Among 11 crystals of the Cu3Au type, which reaches a Young's modulus of 284 GPa to within 10 GPa? Calculations with SIESTA at the LDA level, one crystal at a time, decide it.

The volume per atom of each candidate is known from earlier calculations and listed below.

```
candidate  volume per atom (Å³)
VFe3                      10.35
PdIr3                     13.91
MgAu3                     16.63
Mg3Sn                     21.40
AgAu3                     16.61
NbZn3                     13.90
AgMo3                     15.12
TaZn3                     13.75
ScSi3                     14.80
TaFe3                     11.52
Ni3Pt                     11.29
```

For crystals of the Cu3Au type, earlier results mostly pair a larger volume per atom with a lower Young's modulus, and this guides the search.

1. We start with Mg3Sn, which gives 75 GPa.
2. Below the target, hence AgMo3 next, whose volume per atom of 15.12 Å³ is smaller. Result: 264 GPa.
3. By a straight line through the last two results, the target lies at a volume per atom of about 14.46 Å³. The closest remaining crystal, ScSi3 (14.80 Å³), gives 134 GPa.
4. ScSi3 took the value further from the target despite its volume per atom, so the rule of thumb has limits here. We continue. Since the value is too low, we pick VFe3 with its smaller volume per atom (10.35 Å³) and obtain 356 GPa.
5. A linear estimate from the last two results points to a volume per atom near 11.79 Å³, so we take TaFe3 (11.52 Å³), the nearest remaining, and get 280 GPa.

This lies close enough to the target of 284 GPa, which makes this crystal the answer.